At what pressure does Ni2Ge (P6_3/mmc) reach a density of 9.82 g/cm³, to within 0.04 g/cm³? To find out, we run PBEsol calculations in Quantum ESPRESSO 7.5 at several settings. Calculations are possible at 0, 5, 10, 15 and 20 GPa, and at no other settings.

At 5 GPa, the first calculation comes out at 9.44 g/cm³.

The result so far is too low. Since pressure raises the density, the next run moves to 10 GPa, which gives 9.64 g/cm³.

A linear estimate from the last two runs suggests 14.5 GPa. The nearest setting on offer is 15 GPa, and it gives 9.83 g/cm³.

This meets the target within the tolerance. The search took three runs in total.